## Matching a wanted elastic constant C11 among crystals of space group P3m1 that contain selenium

Which of 13 crystals of space group P3m1 that contain selenium has an elastic constant C11 of 51.9 GPa, within 1.0 GPa? To answer this, the candidates are calculated one at a time with SevenNet-0 in SevenNet. For each candidate, the formation energy is already known from earlier calculations. The following table gives these values.

| candidate | formation energy (eV/atom) |
|---|---|
| Cd6TeSe5 | -0.600 |
| ZrHfSnSe6 | -0.887 |
| Zn6TeSe5 | -0.670 |
| Ge2Sn4Te5Se | -0.263 |
| Hg6TeSe5 | -0.202 |
| Zn2TeSe | -0.583 |
| MgZnSeS | -1.026 |
| Ni2SeS | -0.347 |
| Hg6SeS5 | -0.140 |
| Cd5HgSe2S4 | -0.550 |
| MgZn5Se3S3 | -0.853 |
| Cd3HgSeS3 | -0.520 |
| Mn2HgTe2Se | -0.182 |

Among crystals of space group P3m1 that contain selenium, the formation energy and the elastic constant C11 mostly move in opposite directions. So a higher formation energy points to a lower elastic constant C11. This guides the next choice. The first calculation is for Hg6TeSe5. Its elastic constant C11 is 49.4 GPa. Since this is too low, Ge2Sn4Te5Se is chosen next. Its formation energy, -0.263 eV/atom, is lower. It gives 51.7 GPa. With 51.7 GPa, Ge2Sn4Te5Se meets the target of 51.9 GPa. In total, two runs were needed.